I searched for the pressure at which the calculated volume per atom of InCuC2O6 (R-3) equals 9.88 Å³ within 0.02 Å³. All runs used PBEsol in VASP. I could run the calculations only at the following settings: 0, 1.5, 3 and 4.5 GPa.

At 0 GPa, the first calculation yielded 10.32 Å³. The last result was too high, and because pressure lowers the volume per atom, the following run used 1.5 GPa. It returned 10.16 Å³.

The last two runs, joined by a straight line, point to about 4.1 GPa. I therefore calculated at 4.5 GPa and obtained 9.89 Å³. The result meets the target of 9.88 Å³ within the tolerance, which ended the search after three runs.